## A target mean nearest-neighbour distance for Si5Sn7 (P3m1) and the strain along [11-20] under uniaxial stress that yields it

This search concerns Si5Sn7 (P3m1). We want its mean nearest-neighbour distance to come to 2.5982 Å, within 0.0007 Å, by choosing the strain along [11-20] under uniaxial stress. Each setting is calculated with GFN1-xTB in tblite 0.8.0. Only a fixed set of settings is available. These are -2.4, -1.2, 0, +1.2 and +2.4 %.

We start at +2.4 %. The result is 2.6017 Å. So far the result is too high. Since stretching a crystal usually moves its atoms apart, we move to 0 %. The result is 2.5981 Å.

The result agrees with 2.5982 Å within the tolerance. The search ends after two runs. To hit exactly 2.5982 Å, the setting would be about +0.07 %. This follows from interpolation between the runs.